At which pressure does the volume per atom of Al5GaAs6 (Pmm2) come to 22.30 Å³, within 0.03 Å³? Calculations with PBEsol in VASP answer this. The set of permitted settings is 0, 0.5, 1 and 2 GPa. Runs outside this set are not possible.

At 0 GPa, the first result is 22.89 Å³.

Value so far: too high. Known behaviour: pressure lowers the volume per atom. Next setting: 1 GPa, result 22.58 Å³.

A straight line through the last two runs reaches the target at about 1.90 GPa. The nearest available setting is 2 GPa, which gives 22.30 Å³.

The result meets the target of 22.30 Å³ within tolerance. The search ends after three runs.